# Finding the right strain along [0001] under uniaxial stress for a chosen transverse strain in Al3CoAu (P3m1)

At which strain along [0001] under uniaxial stress does the transverse strain of Al3CoAu (P3m1) reach -0.208 %, give or take 0.050 %? Calculations with LDA in VASP can answer that. Results can be obtained for -2, -1, +1 and +2 % and nothing in between.

We start at +2 % and get -0.480 %. Physics gives a clear hint here, since a crystal that is stretched in one direction usually shrinks across it. As the value so far is too low, the next step is -1 %, which yields 0.244 %. Drawing a straight line through the last two results puts the target near +0.9 %. We take +1 %, the closest setting on offer, and get -0.241 %. That is close enough, and the search ends.